This part concerns FeCo (CsCl type). Using MEAM calculations in LAMMPS, I search for the strain along [110] under uniaxial stress at which its volume per atom is 11.589 Å³, give or take 0.005 Å³. I have set up calculations at -3, -2, -1 and 0 % only. Settings between these values are not possible.

At 0 % I get 11.681 Å³. The value so far was too high. Since stretching a crystal usually gives it more volume, I moved to -2 %, on the side this points to, and obtained 11.615 Å³. From a straight line through the two most recent points, the target should be near -2.8 %. Running at -3 %, the closest available setting, gives 11.590 Å³. That is close enough to the target of 11.589 Å³, and the search ends here.